The strain along [100] under uniaxial stress that brings LaHfNO2 (I2_12_12_1) to the wanted volume per atom

At what strain along [100] under uniaxial stress does LaHfNO2 (I2_12_12_1) reach a volume per atom of 13.67 Å³, to within 0.01 Å³? I run PBEsol calculations in VASP 6.6.1 to answer that. I can run the calculations at -1, -0.5, 0, +0.5 and +1 % and at no other settings.

I start at 0 % and get 13.59 Å³.

So far the value comes out too low. I choose +1 % next because stretching a crystal usually gives it more volume, and it gives 13.67 Å³.

This lies within the tolerance, so I stop the search.